The aim is to find the strain along [001] under uniaxial stress at which Hg5TeSe4 (I-4m2) has a volume per atom of 29.859 Å³, within 0.010 Å³. Method: PBEsol in the unnamed plane-wave code. Runs are possible only at the following settings: -2, -1, 0, +1 and +2 %.

A run at +1 % yields 29.990 Å³. The current value is too high. It is known that stretching a crystal usually gives it more volume. This points to 0 %, and the run there gives 29.940 Å³. By a straight line through the last two points, the target lies at about -1.6 %. -2 % is the nearest setting and gives 29.837 Å³. Since the target falls between -2 % and 0 %, a run at -1 % follows. It gives 29.891 Å³. No available setting reaches 29.859 Å³ within the tolerance. The results for -2 % and -1 %, which are neighbours, enclose it. Of these, -2 % is closer, giving 29.837 Å³. Drawing a straight line between them, the target is met near -1.6 %.